A density of states near the Fermi level to order: picking from crystals that contain silver

The goal is a crystal with a density of states near the Fermi level of 0.35 states/eV per atom, within 0.01 states/eV per atom, from a pool of 8 crystals that contain silver. Calculations with RPBE, run in GPAW, check the candidates one by one. Before these calculations, the crystal structures were relaxed with PBEsol.

The mean atomic masses of all candidates are known from the start:

```json
[
  {"candidate": "LiFeAgTe2 (C2/m)", "mean atomic mass (u)": 85.2},
  {"candidate": "Al2NiCu4Ag (R3m)", "mean atomic mass (u)": 59.3},
  {"candidate": "SrAg2Si2 (I4/mmm)", "mean atomic mass (u)": 71.9},
  {"candidate": "CuAgPdSb (P3m1)", "mean atomic mass (u)": 99.9},
  {"candidate": "Cu2AgSn (F-43m)", "mean atomic mass (u)": 88.4},
  {"candidate": "Cu2AgBi (F-43m)", "mean atomic mass (u)": 111.0},
  {"candidate": "Al3NiAg (P3m1)", "mean atomic mass (u)": 49.5},
  {"candidate": "CuAgAuBi (P3m1)", "mean atomic mass (u)": 144.3}
]
```

Within crystals that contain silver, earlier results link a higher mean atomic mass to a higher density of states near the Fermi level in most cases. That link steers the choice.

First up is Cu2AgSn, which gives 0.22 states/eV per atom. The result is too low. Aiming higher, we pick a candidate with a higher mean atomic mass, namely Cu2AgBi with 111.0 u, and obtain 0.35 states/eV per atom. This is the crystal the search was looking for, found after two runs.